# Solution: choosing the biaxial strain in the (001) plane that gives MnFeNi6 (P4/mmm) its wanted volume per atom

For MnFeNi6 (P4/mmm), find the biaxial strain in the (001) plane at which the volume per atom comes to 10.439 Å³ within 0.010 Å³. Each run is a calculation with LDA in VASP 6.6.1. The setting must be one of -1.6, -0.8, 0, +0.8 and +1.6 %, as no other runs are possible.

A first calculation at 0 % yields 10.307 Å³.

The value so far is too low. Since stretching a crystal usually gives it more volume, the next setting is +1.6 %, which gives 10.435 Å³.

Since this lies within the tolerance of the target value, no further runs are needed.